Using VASP with PBE+SOC, we locate the biaxial strain in its plane at which WTe2 (single layer) reaches a minimum direct gap of 0.693 eV to within 0.010 eV. The available settings are limited to -1.5, -0.75, 0, +0.75 and +1.5 %.

The first run, at 0 %, gives 0.735 eV. The value exceeds the target. To find the direction, we run a second calculation at -1.5 %, which gives 0.891 eV. A straight line through the last two runs reaches the target at about +0.40 %. The nearest available setting is +0.75 %, which gives 0.663 eV. The search ends without a match. The neighbouring settings 0 % and +0.75 % bracket the target of 0.693 eV, yet both results lie outside the tolerance. +0.75 % comes closest, at 0.663 eV, and a straight line between the two results crosses the target near +0.44 %.